The aim was to find the pressure at which the density of TaVMoO8 (Cm) reached 5.35 g/cm³, within 0.01 g/cm³. Each run was a PBEsol calculation in VASP. No runs were possible at settings other than 0, 2.5, 5, 7.5 and 10 GPa.

The first calculation was done at 0 GPa and gave 5.19 g/cm³. The last value was too low. The next setting, 5 GPa, was taken from the side indicated by the fact that pressure raises the density, and the run gave 5.35 g/cm³. That value was close enough to 5.35 g/cm³, and the search stopped there, having taken two runs.